Finding the biaxial strain in the (0001) plane at which the density of WMoSeS3 (P3m1) is 7.197 g/cm³, within 0.030 g/cm³, took several PBE+D3(BJ) calculations in the unnamed code, which I describe below. I should add that I can only run the calculations at -4.5, -3, -1.5 and 0 % and at nothing in between.

At -4.5 %, the first calculation came out at 7.575 g/cm³. Since the value was too high and stretching a crystal usually lowers its density, the sensible next step was -1.5 %. It gave 7.200 g/cm³. This run, at -1.5 %, gave 7.200 g/cm³, which is close enough to 7.197 g/cm³, and so two runs were enough.